For Al6Sb2As3P (Cm), we look for the pressure at which the lattice parameter b equals 4.0537 Å to within 0.0070 Å. Each run uses PET-OMAD-S in UPET 0.3.1. Runs are possible only at 0, 2, 4 and 8 GPa, so the answer is limited to these settings.

A first run at 8 GPa yields 3.9528 Å. Setting 4 GPa is tried next and gives 4.0149 Å. The choice follows from the last result being too low, since pressure usually shortens the lattice parameters. A linear estimate from the last two runs puts the target near 1.5 GPa. We run at 2 GPa, the closest available setting, and obtain 4.0511 Å. This is within the tolerance, so the search stops here.